## Control of maximum zone-centre phonon frequency without LO shift in Y2ZnRh (P4/mmm) by biaxial strain in the (001) plane

The aim is to find the biaxial strain in the (001) plane that brings the maximum zone-centre phonon frequency without LO shift of Y2ZnRh (P4/mmm) to 173.7 cm⁻¹ with a tolerance of 0.5 cm⁻¹. Calculations are carried out at the PBE level in GPAW. The search is restricted to the discrete settings -3, -1.5, 0, +1.5 and +3 %.

The search begins at -1.5 %, where the value is 174.7 cm⁻¹. With the result too high and only one point available, the trend cannot be inferred, so we also calculate at -3 %, obtaining 172.1 cm⁻¹. The target of 173.7 cm⁻¹ is bracketed by the neighbouring settings -3 % and -1.5 %, but both results lie outside the tolerance. The best available setting is -1.5 %, which gives 174.7 cm⁻¹, and a straight-line interpolation puts the target at approximately -2.1 %.